The in-plane stress of Bi3SbTe6 (R3m) as a function of biaxial strain in the (0001) plane

Calculations with PBE+D3(BJ) in VASP were used to determine the biaxial strain in the (0001) plane for which Bi3SbTe6 (R3m) reaches an in-plane stress of -1.342 GPa, within 0.100 GPa. Calculations are available only at -2, -1, +1 and +2 %, so the answer is limited to these settings.

The first run, at -1 %, gives -0.667 GPa.

Given that more stretching needs more tensile stress, a value that is too high points toward -2 %, and the run there gave -1.382 GPa.

The target, -1.342 GPa, is thus reached within the tolerance after two runs, and the search ends.

An interpolation between the runs puts the point of exactly -1.342 GPa near -1.94 %.